The task in this exercise is to find the share of Se replaced by S that brings the lattice parameter a of MgSe (NiAs type) to 3.695 Å, to within 0.010 Å, using PET-OMAD-S as implemented in UPET. Calculations are available only at the following settings: 0, 16.7, 66.7, 83.3 and 100 %.

To start, we try 100 %, which gives 3.623 Å. Here the first result is too low, and it came from an extreme setting. That leaves settings on one side only. Taking 66.7 % next, we obtain 3.695 Å. Here the result meets the target within the tolerance, and the search is complete after two runs.